The question considered is which share of Ga replaced by Al brings the volume per atom of GaP (wurtzite) to 20.533 Å³, with a tolerance of 0.003 Å³. It is answered by PBEsol calculations in GPAW. Results exist for the settings 0, 33.3, 66.7, 83.3 and 100 % only. Intermediate settings were not computed.

At 66.7 %, the initial calculation yields 20.557 Å³. The value is higher than required. A second run, at 100 %, is needed to see which way it changes, and it gives 20.526 Å³. The target lies between the results at 66.7 % and 100 %, so the next run is made at 83.3 %, between them. It gives 20.543 Å³. The search ends without a match. Settings 83.3 % and 100 % are neighbours, and their results bracket 20.533 Å³, yet both fall outside the tolerance. Linear interpolation places the target at roughly 93 %. The nearest result is that of 100 %, namely 20.526 Å³.